Finding the strain along [0001] under uniaxial stress that gives GeSiC2 (P-6m2) the wanted uniaxial stress

For GeSiC2 (P-6m2), the task is to tune the strain along [0001] under uniaxial stress until the uniaxial stress is 0.18 GPa to within 0.03 GPa. The calculations were done with vdW-DF-cx in SIESTA. Keep in mind that runs are only possible at -1, -0.5, +0.5 and +1 %, so the answer has to be one of those settings.

I started at -1 % and got -0.32 GPa.
The value so far is too low. Since more stretching needs more tensile stress, the next setting to try is +0.5 %, which gave 0.16 GPa.
That sits within the tolerance of the target, so no further runs are needed. Total: two runs.